### Screening of gallium vacancies for a target defect formation energy

Among 13 gallium vacancies, a crystal with a defect formation energy of 2.93 eV (tolerance 0.20 eV) was sought. Each candidate was calculated in turn with MACE-MPA-0+D3(BJ) in MACE 0.3.16. Values of outward shift of the neighbours for all candidates, taken from previous calculations, were as follows.

```
candidate	crystal structure	defect	mean outward shift of neighbours (Å)
Ga6PN5	Cm	Ga vacancy (site 2 of 6), cell of 23 atoms	0.22
Ga4TeSe3	P3m1	Ga vacancy (site 3 of 4), cell of 31 atoms	-0.40
Ga5InTe6	Cm	Ga vacancy (site 5 of 5), cell of 35 atoms	-0.29
AlGa2N3	P3m1	Ga vacancy (site 1 of 2), cell of 23 atoms	0.13
Ga4TeSeS2	–	Ga vacancy (next to 1 Ga, 2 S and 1 Te), sheet, cell of 31 atoms	-0.30
Ga2InAs3	P3m1	Ga vacancy (site 1 of 4), cell of 35 atoms	-0.23
AlGa3O6	R3	Ga vacancy (site 2 of 3), cell of 39 atoms	0.10
Ga2In2Te5S	Cm	Ga vacancy (site 2 of 2), cell of 29 atoms	-0.10
Ga8Te2Se3S3	P1	Ga vacancy (site 5 of 8), cell of 31 atoms	-0.27
Ga3Te2Se	–	Ga vacancy (site 6 of 6), sheet, cell of 35 atoms	-0.23
Ga4InSb5	R3m	Ga vacancy (site 4 of 4), cell of 29 atoms	-0.50
Al3Ga4As7	C2	Ga vacancy (site 1 of 2), cell of 27 atoms	-0.29
GaAs	zinc blende	Ga vacancy, cell of 31 atoms	-0.29
```

For gallium vacancies, earlier results indicated that the defect formation energy was mostly higher where the outward shift of the neighbours was larger. The search made use of this.

A first calculation for the Ga vacancy in Ga4TeSe3 returned 2.24 eV.

The value was below the target. The Ga vacancy in Ga4TeSeS2 followed, with a larger outward shift of the neighbours of −0.30 Å, and yielded 1.84 eV.

The Ga vacancy in Ga4TeSeS2 did not follow the rule of thumb: its result moved away from the target. The outward shift of the neighbours alone was therefore not decisive, and further candidates were calculated. Since the value fell short of the target, the Ga vacancy in Ga2InAs3 was chosen for its larger outward shift of the neighbours of −0.23 Å. The result was 2.78 eV.

The requirement was met, and no further crystals were examined.